### Tuning the band gap of CuBSe2 (I-42d) by pressure

The aim was to find the pressure at which CuBSe2 (I-42d) attained a band gap of 1.59 eV within 0.01 eV. Calculations were performed with SCAN in GPAW 26.7.0. Only the settings 0, 3, 6 and 12 GPa were available for the calculations.

The starting point was 0 GPa, with a result of 1.70 eV.

An extreme setting was used first, and its result was too high. This left settings on one side only. Of these, 6 GPa was calculated next, with a result of 1.59 eV.

This value fell within the tolerance, so the search was concluded after two runs.